The task: find one of 10 crystals that contain germanium whose density is 2.8 g/cm³, within 0.3 g/cm³. We calculate candidates one by one with SCAN in VASP. For all candidates the mean atomic mass is known in advance. Here it is:

| candidate | mean atomic mass (u) |
|---|---|
| GeSn (zinc blende) | 95.67 |
| Si3Ge2C3 (Fmm2) | 33.19 |
| Si9Ge (Cm) | 32.54 |
| Si3GeSn2 (Imm2) | 65.72 |
| CoPtSiGe (P4mm) | 88.68 |
| Ca6SiGeN2 (Fm-3m) | 36.92 |
| Si3Ge2Sn3 (Cm) | 73.21 |
| CoGe2 (fluorite) | 68.06 |
| W2MoSi4Ge2 (Fmm2) | 80.14 |
| TiGe (rock salt) | 60.25 |

Earlier data on crystals that contain germanium show a trend. Those with a higher mean atomic mass mostly also have a higher density. We let this trend guide the search.

We start with CoGe2. The result is 7.8 g/cm³. This is too high. So we pick a crystal with a lower mean atomic mass: Si9Ge, with 32.54 u. It gives 2.7 g/cm³. The answer is Si9Ge. It gives 2.7 g/cm³, after two runs in total.